Zr3Cu4Si2 (P-62m): share of Cu replaced by Pd needed for a given volume per atom

Zr3Cu4Si2 (P-62m), volume per atom. Want 15.1 Å³, within 0.1 Å³. Will scan share of Cu replaced by Pd. PBEsol calculations in GPAW. We can compute at 0, 25, 50, 75 and 100 % and at no other settings.

First run at 75 %: 16.0 Å³.
Over the target. A second setting is needed, 100 %. Result is 16.6 Å³.
Direction was wrong. Other side, 50 %, gives 15.8 Å³.
By a straight line through the last two points, the target lies at about 6 %. The run at 0 %, the closest setting available, gives 15.1 Å³.
This meets the target of 15.1 Å³. Done after four runs.